Which of 11 films with (110) faces that contain indium has a density of states near the Fermi level of 1.45 states/eV per atom, within 0.01 states/eV per atom? To answer this, the candidates are calculated one at a time with PBEsol in Quantum ESPRESSO. Below, the mean nearest-neighbour distance of each candidate is given. All values stem from earlier calculations.

```
candidate	crystal structure	film	mean nearest-neighbour distance (Å)
TiIn(110)	P4/mmm	6.3 Å	2.9026
In(110)	–	10 Å, In at the surface	3.1855
GaInSe2(110)	P4/mmm	8.5 Å	2.7865
InAu(110)	–	10 Å, Au at the surface	2.7311
Al4In2Cu3(110)	–	12 Å, In at the surface	2.4827
Al2In3N5(110)	–	8 Å, Al at the surface	2.1106
Li2InPd(110)	F-43m	6.7 Å	2.6381
Zn2InCdPt4(110)	–	8 Å, In at the surface	2.6563
La5Al3In2Ge5(110)	–	8 Å, In at the surface	2.7006
AlInP2(110)	–	8 Å, Al at the surface	2.4766
InP(110)	–	8 Å, In at the surface	2.6128
```

For films with (110) faces that contain indium, a larger mean nearest-neighbour distance mostly goes with a higher density of states near the Fermi level. The search uses this as a guide.

The search starts with Zn2InCdPt4(110). It gives 0.49 states/eV per atom. This is too low. So the next candidate should have a larger mean nearest-neighbour distance. It is TiIn(110), with a mean nearest-neighbour distance of 2.9026 Å. It gives 1.45 states/eV per atom. This crystal is the one sought. The search took two runs.